Which of 11 crystals that contain zirconium has a density of 3.1 g/cm³, to within 0.1 g/cm³? We calculate the density for one candidate at a time, using PBEsol in VASP.

Before any calculation, the mean atomic mass of all candidates is known. It is listed below.

| candidate | mean atomic mass (u) |
|---|---|
| Ba4ZrHf3O12 (C2/c) | 68 |
| Zr3N (P6_322) | 72 |
| ZrOs (CsCl type) | 141 |
| Zr2C (R-3m) | 65 |
| Zr2AgAs3 (P-3m1) | 86 |
| ZrS4 (P1) | 44 |
| ZrB (P4/mmm) | 51 |
| Zr2P3S (P4mm) | 51 |
| Zr2O (rutile) | 66 |
| ZrC (Cmmm) | 52 |
| ZrSnO4 (P-4m2) | 46 |

The search is guided by a trend seen in earlier results for crystals that contain zirconium. In these, the ones with a higher mean atomic mass mostly have a higher density as well.

1. The first candidate is Zr2C, and its density comes out as 6.4 g/cm³.
2. This is too high, so we turn to a crystal with a lower mean atomic mass: ZrS4, whose mean atomic mass is 44 u. It gives 3.1 g/cm³.

We have therefore found the crystal we were looking for, after two runs in total.